Matching a chosen volume per atom within a set of crystals of space group P-4m2

Goal of this workflow: among 12 crystals of space group P-4m2, find one whose volume per atom is within 0.700 Å³ of 27.067 Å³. The candidates are calculated one at a time in Quantum ESPRESSO 7.5 at the PBEsol level. To guide the choice, here is the known mean atomic mass of each candidate.

```
candidate   mean atomic mass (u)
HfTiO4                      48.4
ZrHfSe4                     97.6
MgCdSe2                     73.7
Al2TeC                      48.4
MgCdS2                      50.2
AlB2N3                      15.1
NiPd2PtSi2                  87.1
AlIn5Bi6                   154.6
HfSiC2                      57.6
GaAs3N4                     43.8
MgCdTe2                     98.0
Zn2SeO                      56.4
```

Earlier results for crystals of space group P-4m2 show that those with a higher mean atomic mass mostly have a larger volume per atom. This guides which candidate to try next.

The first candidate is GaAs3N4, and its volume per atom comes out at 13.597 Å³. We need to go up, so we try MgCdTe2, whose mean atomic mass of 98.0 u is higher. The calculation gives 33.840 Å³. From the last two results, a linear estimate gives a mean atomic mass of about 79.9 u. MgCdSe2, at 73.7 u, is the closest remaining candidate, and the calculation gives 27.154 Å³. This is the crystal we were looking for, and the search ends here.